### A search of crystals that contain tungsten for a chosen minimum direct gap

Which of 9 crystals that contain tungsten comes to a minimum direct gap of 0.880 eV, give or take 0.070 eV? To find out, r2SCAN+rVV10 calculations in the unnamed plane-wave code are run for one candidate at a time. All structures were first relaxed with rVV10, and the properties were then calculated on those geometries. What is known beforehand is the mean atomic mass of each candidate, as given below.

| candidate | mean atomic mass (u) |
|---|---|
| WMo3Te8 (Imm2) | 124.4 |
| WMoO6 (Pmc2_1) | 47.0 |
| WMo3O12 (Pm) | 41.5 |
| Cr3WO12 (Pm) | 33.2 |
| WMo3Te8 (P-6m2) | 124.4 |
| W2TeSe3 (P-3m1) | 122.0 |
| W3MoTeSe7 (Cm) | 110.7 |
| WMo3Te6Se2 (Imm2) | 116.3 |
| WMoTe4 (Pmmn) | 131.7 |

Earlier results for crystals that contain tungsten show that those with a higher mean atomic mass mostly have a smaller minimum direct gap, and this guides the choice of candidates.

1. Starting with Cr3WO12, the calculation gives 1.514 eV.
2. To bring the result down, a crystal with a higher mean atomic mass is needed, and WMoO6, with a mean atomic mass of 47.0 u, gives 2.668 eV.
3. The result for WMoO6 moved away from the target, against the rule of thumb, so the mean atomic mass is clearly not all that counts. The search continues nonetheless. As the result is too high, the search moves to a higher mean atomic mass and takes WMoTe4 (131.7 u), which comes out at 0.933 eV.

With this the result falls inside the tolerance, which identifies the crystal that was looked for.